The aim is to find the share of Ni replaced by Cu that brings the lattice parameter a of In2NiAgAu (P3m1) to 4.428 Å, within a tolerance of 0.001 Å. The calculations are carried out with PBEsol in VASP 6.6.1. It should be recorded that runs were possible at 0, 33.3, 66.7 and 100 % and at no other settings.

A first calculation was made at 66.7 %. It gave 4.454 Å. As the value is too high and the direction is not yet known, a second point was calculated at 100 %. The result was 4.455 Å. The last step went in the wrong direction. The next run was made on the other side, at 33.3 %, and gave 4.445 Å. The result moved towards the target without reaching it. A run further on, at 0 %, gave 4.428 Å. The target is thus met within the tolerance, and the search concludes.